## Searching crystals of space group P6_3/mmc for a target elastic constant C12

Among 8 crystals of space group P6_3/mmc, one with an elastic constant C12 within 3.00 GPa of 110.10 GPa is sought. Calculations with optB88-vdW in SIESTA are run for one candidate at a time.

From earlier calculations, the candidates have the following values of the volume per atom.

| candidate | volume per atom (Å³) |
|---|---|
| WTe2 | 26.482 |
| NaNbO2 | 11.127 |
| RbZnCl3 | 25.540 |
| WSe2 | 21.308 |
| NaNbSe2 | 20.885 |
| GaP | 24.938 |
| MoTe2 | 26.542 |
| BP | 16.366 |

Guided by earlier results for crystals of space group P6_3/mmc, the search assumes that a larger volume per atom mostly means a lower elastic constant C12. The search begins with WSe2, which gives 46.07 GPa. Too low. The search turns to NaNbO2, whose volume per atom of 11.127 Å³ is smaller, and finds 107.60 GPa. That makes it the crystal sought, and the search stops after two runs.